At what pressure does the Fermi velocity of Ti2ZnSn (Pmmm) reach 3.33 ×10⁵ m/s, within 0.01 ×10⁵ m/s? Calculations with PBE in FLEUR answer this. PBEsol was used for the preceding structure relaxation. No setting other than 0, 1.5, 3, 4.5 and 6 GPa is open for a run.

The first calculation is done at 0 GPa. It gives 3.25 ×10⁵ m/s. The search began at the end of the range. That first value was too low. So the remaining settings all lie on one side. Next comes 3 GPa, which gives 3.31 ×10⁵ m/s. A straight line through the last two runs reaches the target at about 4.0 GPa. The nearest available setting is 4.5 GPa. It gives 3.33 ×10⁵ m/s. This lies close enough to the target of 3.33 ×10⁵ m/s. The search stops after three runs.

All runs described above are listed below in the order they were made.

<table>
<tr><th>pressure (GPa)</th><th>mean Fermi velocity (×10⁵ m/s)</th></tr>
<tr><td>0</td><td>3.25</td></tr>
<tr><td>3</td><td>3.31</td></tr>
<tr><td>4.5</td><td>3.33</td></tr>
</table>